At which pressure does the band gap of Mg3GeO4 (Cm) come to 2.20 eV, within 0.01 eV? This was answered with rev-vdW-DF2 calculations in VASP 6.6.1. Runs were possible only at 0, 3, 6 and 9 GPa.

The first run, at 0 GPa, gave 2.09 eV. The search opened at an extreme setting. The value there was under the target, so the next run moved inward to 6 GPa, which yielded 2.28 eV.

From a straight line through the last two points, the target lay at about 3.5 GPa. A run at the nearest available setting, 3 GPa, returned 2.20 eV. The tolerance was met at this point, and the search for 2.20 eV was complete.

The runs were carried out in the following order.

| pressure (GPa) | band gap (eV) |
|---|---|
| 0 | 2.09 |
| 6 | 2.28 |
| 3 | 2.20 |